**Screening of crystals that contain molybdenum for elastic constant C11**

Calculations with PBEsol in the unnamed code, made for one candidate at a time, are used to identify which of 9 crystals that contain molybdenum has an elastic constant C11 of 444 GPa, within 10 GPa.

Each candidate's formation energy, from earlier calculations, appears in the table below.

| candidate | structure | formation energy (eV/atom) |
|---|---|---|
| MoO3 | ReO3 type | -1.895 |
| HfVMoC2 | R3m | -0.506 |
| TiNbRhMo | F-43m | -0.413 |
| Mo2SbAs | P-6m2 | -0.026 |
| NbMo3 | P4/mmm | -0.085 |
| TaMo2 | P4/mmm | -0.155 |
| NbRuMo2 | P4/mmm | 0.050 |
| Al2W5Mo | P-4m2 | -0.104 |
| TiTaAl5Mo | P4/mmm | -0.256 |

Guided by earlier results for crystals that contain molybdenum, in which a higher formation energy mostly came with a lower elastic constant C11, the search picks its candidates accordingly. As a starting point, TiNbRhMo is calculated, giving an elastic constant C11 of 399 GPa. This is too low, so a crystal with a lower formation energy comes next: HfVMoC2, whose formation energy is -0.506 eV/atom. It gives 449 GPa. This crystal is therefore the one sought, and the search ends.